The task is to find the pressure at which Rb2HgF4 (I4/mmm) has a volume per atom of 19.807 Å³, within 0.040 Å³. The runs use AM05 in SIESTA. Results can be obtained for 0, 0.5, 1, 1.5 and 2 GPa, and for no other settings.

The first run, at 0 GPa, gives 20.265 Å³. Next step: 0.5 GPa, chosen because the value is too high and pressure lowers the volume per atom. This run gives 20.040 Å³.

Drawing a straight line through the last two results puts the target at about 1.02 GPa, so 1 GPa is run next and gives 19.821 Å³. That result is close enough to the target of 19.807 Å³, and the search stops after three runs.